## Matching a set volume per atom for BN (P6_3/mmc) by varying the strain along [11-20] under uniaxial stress

Runs with rev-vdW-DF2 in CP2K are used to determine the strain along [11-20] under uniaxial stress at which BN (P6_3/mmc) has a volume per atom of 8.775 Å³, within 0.010 Å³. Runs can be carried out at -3, -2, -1 and 0 %, and nowhere in between.

The initial calculation, at 0 %, returns 9.011 Å³. At this stage the result is too high. It is known that stretching a crystal usually gives it more volume, so the search moved to -1 %, which gave 8.934 Å³. A straight line through the last two runs reaches the target at about -3.1 %. The nearest available setting is -3 %, which gives 8.775 Å³. This meets the target within the tolerance, so the search is complete after three runs.